At which biaxial strain in the (001) plane does the mean nearest-neighbour distance of Sc5InN6 (P2/m) reach 2.2716 Å, within 0.0010 Å? To answer this I ran calculations with MACE-MPA-0 in MACE 0.3.16. The calculations can only be carried out at 0, +0.8, +1.6 and +2.4 %, so the answer is limited to these settings.

The first run, at +1.6 %, gave 2.2635 Å. It is known that stretching a crystal usually moves its atoms apart. As the value was too low, the next run used +2.4 %, and the result was 2.2718 Å. With this result the target is met within the tolerance, after two runs.